The question was which of 9 crystals that contain arsenic had a mean nearest-neighbour distance of 2.06 Å, within 0.04 Å. We calculated the mean nearest-neighbour distance one candidate at a time, with PBE in VASP.

We already had the mean atomic mass for each candidate, as the table below shows.

```
candidate          mean atomic mass (u)
Ba4MgZnAs4 (I222)                    94
Al5Ga3As8 (Cm)                       59
Al2Ga6As7P (Cm)                      64
Cs2AsPH4O8 (Pm)                      31
AlBiAsP (Pmm2)                       85
Al4GaAsP4 (Cm)                       38
In3SbAs2 (Imm2)                     103
Pb4AsTe2Br (P-1)                    155
AlIn2As3 (Cm)                        80
```

Earlier work on crystals that contain arsenic had shown that a higher mean atomic mass mostly meant a larger mean nearest-neighbour distance, so we chose accordingly.

The search began with Al5Ga3As8, at 2.48 Å. With the result above the target, we chose Cs2AsPH4O8, which had a lower mean atomic mass at 31 u, and got 1.49 Å. We drew a straight line through the last two points, which hit the target at a mean atomic mass of about 47 u. The closest remaining candidate was Al4GaAsP4 (38 u), and it came out at 2.39 Å. The search came up empty. What we had computed, together with the rule behind the search, put the wanted mean atomic mass between 31 u and 38 u. When we went through the candidates not yet tried, none of them had a mean atomic mass in that interval. Our closest result was 2.39 Å, for Al4GaAsP4.